# Finding the shear strain between [100] and [001] at which Ba3HfTi2O9 (P4/mmm) reaches a target mean nearest-neighbour distance

Sought: the shear strain between [100] and [001] that brings the mean nearest-neighbour distance of Ba3HfTi2O9 (P4/mmm) to 2.138 Å, within 0.003 Å. Each run uses SevenNet-l3i5 in SevenNet 0.13.0. The choice is limited to 0, +2.25, +4.5 and +6.75 %, since calculations are possible at these settings and at no others.

At 0 %, the first calculation gives 2.189 Å. The search began at the limit of the available settings, and the result there was too high. With only one direction left open, the next run took +4.5 % and returned 2.139 Å. Since the result is within the tolerance, the search ends.